**The biaxial strain in the (0001) plane at which CdCl2 (R-3m) reaches a target band gap**

Which biaxial strain in the (0001) plane yields a band gap of 5.28 eV (within 0.02 eV) for CdCl2 (R-3m)? We answer with TASK calculations in GPAW. A relaxation with PBE+D3(BJ) provides the crystal structures used here. Runs are possible at 0, +1.5, +3 and +4.5 %, and at no other setting.

The search begins at +3 %, which gives 5.15 eV. This falls short of the target, and one point cannot tell the direction. A second run at +1.5 % gives 5.29 eV. The search ends at +1.5 %, where the value of 5.29 eV meets the target, after two runs.